# Pressure and the density of states near the Fermi level of Lu6CdAu (Pm-3)

For Lu6CdAu (Pm-3), we look for the pressure at which the density of states near the Fermi level equals 1.10 states/eV per atom within a tolerance of 0.01 states/eV per atom. The answer is found by running PBE calculations in VASP at several settings. Because runs are possible only at 0, 2, 4 and 6 GPa, any setting outside this list lies beyond what the data set can address.

A first calculation at 0 GPa returns 1.22 states/eV per atom. The search began at one end of the settings, where the result turned out too high. Only one direction was left open after that, and the following run, at 2 GPa, gave 1.17 states/eV per atom. A straight line through the last two runs reaches the target at about 4.8 GPa. The nearest available setting is 4 GPa, and the run there gives 1.13 states/eV per atom. From a straight line through the previous two points, the target should lie at about 5.5 GPa. The run at 6 GPa, the closest setting available, returns 1.10 states/eV per atom. With this the search was complete, since the result is within the tolerance.